The question was at which biaxial strain in the (001) plane the strain normal to the plane of ZrNb2N3 (Immm) reaches 1.004 %, within 0.200 %. It was answered by calculations with PBEsol in VASP. Runs can only be carried out at the following settings: -2, -1, +1 and +2 %.

A value of 1.872 % was obtained from the first run, at -2 %. So far the value is too high. The next setting, -1 %, was picked on the side indicated by the fact that a crystal that is stretched in a plane usually gets thinner across it, and it gave 0.915 %. The tolerance is met by this value, so the search was concluded.